The aim is to find, among 13 films that contain selenium, one whose ionisation energy equals 6.2 eV within 0.1 eV. Candidates are calculated one at a time with PBEsol, using VASP 6.6.1. The mean nearest-neighbour distance of each candidate is known from earlier calculations and is listed below.

```
candidate          crystal structure                    film  mean nearest-neighbour distance (Å)
Pb5TeSe4(11-20)                 R-3m                   8.7 Å                               2.8761
Si2SeO3(0001)                      –  7 Å, Se at the surface                               1.6963
MgHgTeSe(11-20)                  R3m                   8.9 Å                               2.6216
YInTeSe(11-20)                   R3m                   8.4 Å                               2.8617
Sn4PbSe5(100)                 I4/mmm                   8.5 Å                               2.7885
Sn2Pb3Se4S(11-20)                R3m                   6.4 Å                               2.6909
Sc2TeSe2(100)                  I-4m2                   8.2 Å                               2.6035
Hg2TeSe(110)                  Pmc2_1                   7.8 Å                               2.6431
Be4CdSe2S3(11-20)                R3m                   5.4 Å                               2.1101
NaInTeSe(100)                   C2/m                   8.0 Å                               2.7588
Mg3Se2S(010)                  Cmc2_1                  10.8 Å                               2.4485
Pt3SeS2(101)                       –  9 Å, Se at the surface                               2.2822
TiSnSe4(110)                    Imma                   7.8 Å                               2.5136
```

For films that contain selenium, earlier results indicate that the ionisation energy is mostly lower where the mean nearest-neighbour distance is larger. This trend guides the search.

1. For Pb5TeSe4(11-20), the first candidate, the ionisation energy comes out as 4.8 eV.
2. Since the result falls short of the target, the next candidate has a smaller mean nearest-neighbour distance. This is Pt3SeS2(101) (2.2822 Å), which gives 5.2 eV.
3. This is below the target, so a crystal with a smaller mean nearest-neighbour distance is next: Si2SeO3(0001), with 1.6963 Å. It gives 6.5 eV.
4. The value is too high. We therefore turn to Be4CdSe2S3(11-20), whose mean nearest-neighbour distance is larger at 2.1101 Å, and obtain 6.2 eV.

It is the crystal that was looked for, and the search ends here.